We ask at which pressure the lattice parameter c of Ga3AlAs4 (P3m1) reaches 13.23 Å, within 0.01 Å, and answer with GFN1-xTB calculations in tblite 0.8.0. Runs are available at 0, 1, 2, 3 and 4 GPa and at no other setting.

At 0 GPa, the first calculation yields 13.29 Å.

The value so far is too high. Since pressure usually shortens the lattice parameters, the search moves to 2 GPa, which gives 13.16 Å.

From the last two runs, a linear estimate puts the target at about 0.9 GPa. The run at 1 GPa, the nearest available setting, returns 13.22 Å.

With this the search reaches 13.23 Å within the tolerance and stops.